## Candidates for a given band gap among crystals that contain indium

The question addressed is which of 11 crystals that contain indium has a band gap of 2.1 eV, within 0.1 eV. The band gap is calculated one candidate at a time with LDA in Quantum ESPRESSO 7.5. Relaxation of the crystal structures was carried out earlier with PBEsol.

The table below lists the known mean atomic mass of each candidate.

| candidate | structure | mean atomic mass (u) |
|---|---|---|
| In2SbAs | P-4m2 | 107 |
| ScInSi2O7 | C2 | 30 |
| AlIn3Sb2N2 | Pmm2 | 80 |
| Zn2AlInP2S2 | R3m | 50 |
| AlInGeSnO6 | R3 | 43 |
| Nb2InC | P6_3/mmc | 78 |
| YScInN3 | Imm2 | 48 |
| In2NiAu | P3m1 | 121 |
| AlIn3As4 | R3m | 84 |
| Al3InN4 | Cm | 31 |
| ScInN2 | Pmma | 47 |

For crystals that contain indium, it is known from earlier results that a higher mean atomic mass mostly goes with a smaller band gap. Candidates are chosen with this in mind.

1. A first calculation was made for In2SbAs, giving 0.0 eV.
2. To bring the result up, a candidate with a lower mean atomic mass is needed. The next calculation is for Zn2AlInP2S2, with a mean atomic mass of 50 u, and gives 0.8 eV.
3. Since the result was too low, ScInSi2O7 was chosen next for its lower mean atomic mass of 30 u. A value of 3.5 eV was obtained.
4. Drawing a straight line through the last two results gives a mean atomic mass of about 40 u for the target. Among those left, AlInGeSnO6 (43 u) is nearest, and it yielded 1.3 eV.
5. A linear estimate from the last two results places the target near a mean atomic mass of 38 u. The closest remaining candidate is Al3InN4, at 31 u, for which 2.3 eV was obtained.

The search has been concluded without a match. On the basis of the results obtained so far and the rule used to guide the search, the wanted crystal is expected to have a mean atomic mass between 31 u and 43 u, but none of the untried candidates falls in that range. The closest result, 2.3 eV, was obtained for Al3InN4.